I looked for one of 12 films with (100) faces with an electron affinity of 2.85 eV within 0.10 eV, calculating the candidates one by one with vdW-DF-cx in SIESTA. I should mention that the crystal structures were relaxed beforehand with PBE, not with the method used here. For each candidate, the band gap is known from earlier work, and I've listed it below.

```
candidate        crystal structure             film  band gap (eV)
GeSnO4(100)                   Cmmm           13.1 Å            0.6
AlGa2SbAs2(100)              I-4m2            4.2 Å            1.1
Mg4ZnS5(100)                  C2/m           21.2 Å            1.4
Al4InSb5(100)                 Imm2            8.9 Å            0.9
In3SbAsP(100)                 Imm2            8.9 Å            0.6
In3AsP2(100)                 I-4m2            4.3 Å            1.7
ZrTiO4(100)                P-42_1m            9.5 Å            2.9
KMgSb(100)                  P4/nmm           14.5 Å            1.1
Pb5Te4Se(100)                 C2/m           19.8 Å            0.8
SiGe(100)                     Pmma  4.0 Å, H-capped            2.2
HfO2(100)                 P4_2/nmc            9.0 Å            3.1
BaClF(100)                  P4/nmm            6.6 Å            5.4
```

Earlier results for films with (100) faces show that those with a larger band gap mostly have a smaller electron affinity, and I used that to guide the choice.

For Mg4ZnS5(100), the first candidate, the electron affinity came out as 3.54 eV. Too high, so I moved to a crystal with a larger band gap, namely SiGe(100) (2.2 eV), which gave 2.85 eV. So this is the crystal in question, and the search ended after two runs.